## Screening crystals that contain nitrogen for a chosen minimum direct gap

Let us find, among 13 crystals that contain nitrogen, one whose minimum direct gap is 3.43 eV within 0.20 eV. We calculate the candidates one by one with PBEsol+D3 in SIESTA 5.4.2. Here is the mean nearest-neighbour distance of each candidate, taken from earlier calculations.

```json
[
  {"candidate": "GaInN2", "structure": "P3m1", "mean nearest-neighbour distance (Å)": 2.00},
  {"candidate": "Ca2MgZnI2N2", "structure": "Cmm2", "mean nearest-neighbour distance (Å)": 2.27},
  {"candidate": "AlIn2BN4", "structure": "I-4", "mean nearest-neighbour distance (Å)": 1.78},
  {"candidate": "InAlN2", "structure": "P-4m2", "mean nearest-neighbour distance (Å)": 1.97},
  {"candidate": "Li4NF", "structure": "I4_1/a", "mean nearest-neighbour distance (Å)": 1.91},
  {"candidate": "AlIn2N3", "structure": "P-3m1", "mean nearest-neighbour distance (Å)": 2.20},
  {"candidate": "CuPN2", "structure": "I-42d", "mean nearest-neighbour distance (Å)": 1.76},
  {"candidate": "Si2N2O", "structure": "Cmc2_1", "mean nearest-neighbour distance (Å)": 1.68},
  {"candidate": "MgBe2N2", "structure": "P-3m1", "mean nearest-neighbour distance (Å)": 1.85},
  {"candidate": "LiZnN", "structure": "half-Heusler", "mean nearest-neighbour distance (Å)": 2.09},
  {"candidate": "Al5InN6", "structure": "P31m", "mean nearest-neighbour distance (Å)": 1.91},
  {"candidate": "AlIn2N3", "structure": "Cmc2_1", "mean nearest-neighbour distance (Å)": 1.98},
  {"candidate": "AlIn2N3", "structure": "P3m1", "mean nearest-neighbour distance (Å)": 2.02}
]
```

Among crystals that contain nitrogen, a larger mean nearest-neighbour distance has mostly gone with a smaller minimum direct gap in earlier results, which tells us where to look. The first candidate is AlIn2BN4. Its minimum direct gap comes out as 1.64 eV. Since the result is too low, Si2N2O comes next. Its mean nearest-neighbour distance of 1.68 Å is smaller. The calculation gives 5.31 eV. From the last two results, a straight line points to a mean nearest-neighbour distance of about 1.73 Å. Among those left, CuPN2 is closest with 1.76 Å. The calculation gives 1.96 eV. At this point the exercise has a clear outcome. Following the rule, the wanted crystal should have a mean nearest-neighbour distance from 1.68 Å to 1.76 Å, but no untried candidate lies in that interval. Of the crystals we did compute, CuPN2 came nearest, with 1.96 eV. In all, the search took three runs.